### Searching among crystals of three elements for a given minimum direct gap

Among 11 crystals of three elements, we seek one with a minimum direct gap of 1.277 eV (within 0.200 eV). Candidates are calculated singly, with HSE06@PBE in GPAW 26.7.0, until one meets this. The calculations use structures that had previously been relaxed with PBE.

For each candidate we already know the mean atomic mass, as listed below.

| candidate | mean atomic mass (u) |
|---|---|
| MgCd2Br6 (P-3m1) | 81 |
| MgSiO3 (Pnma) | 20 |
| AlIn3N4 (P-43m) | 53 |
| K2SnI6 (P4/mnc) | 106 |
| Ga6AsP5 (Pmm2) | 54 |
| Si3Pb2C5 (C2) | 56 |
| Pb2SeS (Pmm2) | 131 |
| Mg4PdO6 (R-3c) | 27 |
| Al2GaP3 (Cm) | 36 |
| LuAlO3 (R-3c) | 50 |
| BiSbO4 (Cmmm) | 66 |

Earlier results for crystals of three elements show that those with a higher mean atomic mass mostly have a smaller minimum direct gap. This guides the choice of the next candidate. The search begins with Ga6AsP5, for which the calculation gives 2.084 eV. As the result lies above the target, the next choice is BiSbO4, with a higher mean atomic mass of 66 u. It gives 3.186 eV. Here the rule of thumb fails, as BiSbO4 is further from the target. Since mean atomic mass is not all that counts, we proceed with the search. As the result lies above the target, the next choice is K2SnI6, with a higher mean atomic mass of 106 u. It gives 1.302 eV. The result fits the target, so this is the crystal in question. In all, three runs were made.